Calculations with r2SCAN in VASP were used to find the pressure that brings the mean nearest-neighbour distance of FeCo (CsCl type) to 2.44 Å within 0.01 Å. Calculations are available only at 0, 5, 10 and 15 GPa.

A first run was made at 0 GPa. It gives 2.46 Å.

It is known that pressure usually brings the atoms closer together. As the value so far is too high, the next run used 5 GPa and yielded 2.44 Å. The result agrees with the target of 2.44 Å within the tolerance, so no further runs were made.